The volume per atom of SiO2 (rutile) is to be brought to 7.52 Å³, with a tolerance of 0.01 Å³, by varying the biaxial strain in the (100) plane. All values are obtained from non-SCC DFTB calculations in DFTB+. Only a limited set of settings is available for the calculations, namely -1.6, -0.8, 0, +0.8 and +1.6 %.

At -0.8 %, the calculation yields 7.42 Å³. It is known that stretching a crystal usually gives it more volume. With the current value too low, the setting is therefore moved to 0 %, and 7.48 Å³ is obtained. If the last two points are joined by a straight line, the target is met at roughly +0.53 %. At +0.8 %, the nearest setting that can be used, the result is 7.54 Å³. The target of 7.52 Å³ cannot be met with the available settings. It falls between the results for the adjacent settings 0 % and +0.8 %, neither of which is close enough. The setting +0.8 % is the nearest, with 7.54 Å³. By straight-line interpolation, the target would be reached at about +0.53 %.